We are looking among 14 crystals of two elements for one with a density of 5.37 g/cm³, to within 0.50 g/cm³. Each candidate is calculated separately with revPBE+D4 in VASP. The table below lists the mean atomic mass of each candidate, which is already known.

| candidate | structure | mean atomic mass (u) |
|---|---|---|
| HgTe | rock salt | 164.1 |
| ZrB | rock salt | 51.0 |
| CO2 | I-42d | 14.7 |
| TiO2 | I4_1/amd | 26.6 |
| PbS | CsCl type | 119.6 |
| SnTe | CsCl type | 123.2 |
| PbSe | CsCl type | 143.1 |
| WSi2 | I4/mmm | 80.0 |
| TaN | NiAs type | 97.5 |
| ZnO | wurtzite | 40.7 |
| HfC | rock salt | 95.3 |
| FePt | P4/mmm | 125.5 |
| AlN | zinc blende | 20.5 |
| SnO2 | R-3m | 50.2 |

Among crystals of two elements, a higher mean atomic mass mostly goes with a higher density, according to earlier results. This tells us where to look first. We begin with ZrB and obtain 5.89 g/cm³. To bring the value down we choose a lower mean atomic mass: ZnO has 40.7 u and gives 5.60 g/cm³. This is close enough to the target of 5.37 g/cm³, and the search ends with this crystal after two runs.